Here the task is to find, among 11 crystals of space group C2, a crystal whose minimum direct gap is 5.03 eV, with a tolerance of 0.06 eV. Each candidate is calculated separately with r2SCAN, running the unnamed code. From earlier calculations I already know the mean nearest-neighbour distance of each candidate:

<table>
<tr><th>candidate</th><th>mean nearest-neighbour distance (Å)</th></tr>
<tr><td>Ga2Cu2Te3S</td><td>2.41</td></tr>
<tr><td>ScPSe2S2</td><td>2.17</td></tr>
<tr><td>Be2Cd2Te3Se</td><td>2.45</td></tr>
<tr><td>AlGaCu2Se2S2</td><td>2.32</td></tr>
<tr><td>CdHg2Te3</td><td>2.72</td></tr>
<tr><td>YSc4GaN6</td><td>2.22</td></tr>
<tr><td>Ge4Se7S</td><td>2.34</td></tr>
<tr><td>Si5Sn7</td><td>2.55</td></tr>
<tr><td>AlGaCu2Te2Se2</td><td>2.47</td></tr>
<tr><td>Li4HfCO6</td><td>1.69</td></tr>
<tr><td>Ga6Sb2AsP3</td><td>2.44</td></tr>
</table>

Earlier results tell me that, for crystals of space group C2, the minimum direct gap mostly goes down when the mean nearest-neighbour distance goes up. This guides which candidate I try next.

The first candidate is Ga6Sb2AsP3. It gives 0.77 eV.

The value falls short, so I look for a smaller mean nearest-neighbour distance and pick Li4HfCO6, at 1.69 Å. Its result is 5.03 eV.

The crystal I was looking for is Li4HfCO6, with 5.03 eV.